Using EAM in LAMMPS 22 Jul 2025, we look for the biaxial strain in the (0001) plane that brings the density of CoNi2Cu2 (R3m) to 8.828 g/cm³, within 0.020 g/cm³. Any answer must be taken from the settings that can actually be run, which are -1.5, -0.75, 0, +0.75 and +1.5 %.

We start at 0 %, which gives 8.928 g/cm³. As stretching a crystal usually lowers its density, and the result so far is too high, +1.5 % is tried next. It yields 8.732 g/cm³.

From a straight line through the last two runs, the target should lie near +0.77 %. A run at +0.75 %, the nearest setting on offer, gives 8.829 g/cm³. That is close enough to the target of 8.828 g/cm³, and the search stops after three runs.

All of the runs above are collected in the following table, in the order in which they were made.

| strain (%) | density (g/cm³) |
|---|---|
| 0 | 8.928 |
| 1.5 | 8.732 |
| 0.75 | 8.829 |